Using PET-OMat-S in UPET, we calculate the elastic constant C12 of 12 crystals of space group P3m1 one at a time until one reaches 47.9 GPa, within 5.0 GPa.

Each candidate has already had its mean nearest-neighbour distance calculated, and these earlier results are summarised below.

```
candidate    mean nearest-neighbour distance (Å)
Al2GaIn3Sb6                                 2.75
ScGa2N3                                     1.99
In3Bi2P                                     2.77
InAgSn                                      2.98
CuAgIr                                      2.67
Mg2Cd4Te3S3                                 2.63
Cd3SeS2                                     2.59
Ta3Nb5C8                                    2.28
Mg2Zn2SeS3                                  2.41
TaSi2Ge2C                                   2.19
HfSi5SnC5                                   1.97
Mn2TeS                                      2.50
```

For crystals of space group P3m1, earlier results indicate that the mean nearest-neighbour distance and the elastic constant C12 mostly move in opposite directions, with a larger mean nearest-neighbour distance going with a lower elastic constant C12. We let this guide the search.

Beginning with HfSi5SnC5, we find an elastic constant C12 of 87.8 GPa. The value is too high. A larger mean nearest-neighbour distance should help, so we take TaSi2Ge2C, whose mean nearest-neighbour distance is 2.19 Å, and obtain 98.1 GPa. The result for TaSi2Ge2C does not follow the expected trend and lies further from the target. So the mean nearest-neighbour distance is not all that counts, and the search goes on. Since the result is above the target, we turn to a crystal with a larger mean nearest-neighbour distance, namely Mn2TeS (2.50 Å). It gives 24.8 GPa. The linear estimate from the last two results is a mean nearest-neighbour distance of roughly 2.40 Å. Among those left, Mg2Zn2SeS3, at 2.41 Å, is nearest, and its calculation gives 45.4 GPa. This is the crystal we were looking for, so the search ends here after four runs.